Searching crystals of space group R3m for a target transverse speed of sound

We ask which of 12 crystals of space group R3m has a transverse speed of sound of 2.25 km/s, within 0.10 km/s. We compute the transverse speed of sound for one candidate at a time with LDA in VASP 6.6.1.

The following table lists the volume per atom of every candidate from earlier calculations.

```
candidate    volume per atom (Å³)
GaBP2                        15.3
Hf2AgIrSn2                   20.7
AlCuSeS                      19.2
Zn3Cd2Se2S3                  22.0
Cd2SeS                       25.7
Al2PN                        14.7
HfSi4GeN8                     9.3
AlIn4As2P3                   24.8
AlBP2                        15.6
GaIn3SbP3                    25.5
Be3CdSe3S                    18.3
CdPbTeSe                     26.9
```

Among crystals of space group R3m, those with a larger volume per atom mostly have a lower transverse speed of sound, according to earlier results. The search uses this trend.

We start with AlCuSeS, which gives 2.67 km/s. Since the value is above the target, we try Hf2AgIrSn2, with a larger volume per atom of 20.7 Å³. This gives 2.30 km/s. This lies within the tolerance, so this crystal is the one looked for.